We ask which of 11 crystals of space group P4mm that contain tin has a mean nearest-neighbour distance of 2.9777 Å, within 0.0300 Å, and calculate the mean nearest-neighbour distance one candidate at a time with PBE+D3(BJ) in VASP.

The known mean atomic mass of all candidates appears in the table below.

```
candidate   mean atomic mass (u)
SrCa2SnF8                     37
MgCd2Sn3O6                    58
Ba2SnPbCl8                    74
Sn3PbO4                       78
In4Pd3Sn                     112
CaSnO2                        48
CaZnSn2O4                     51
In4Au3Sn                     146
Zn2CdSn3O6                    58
CdSnO2                        66
Ba2CdSnH8                     43
```

Earlier results for crystals of space group P4mm that contain tin show that those with a higher mean atomic mass mostly have a larger mean nearest-neighbour distance. This guides the choice of candidates.

We begin with SrCa2SnF8, which gives 2.2513 Å.

Since the value lies below the target, we choose a higher mean atomic mass and calculate In4Pd3Sn (112 u), which gives 2.8452 Å.

The value falls short, so we move to In4Au3Sn, with a higher mean atomic mass of 146 u. It returns 2.9877 Å.

That matches the target of 2.9777 Å, and the search stops after three runs.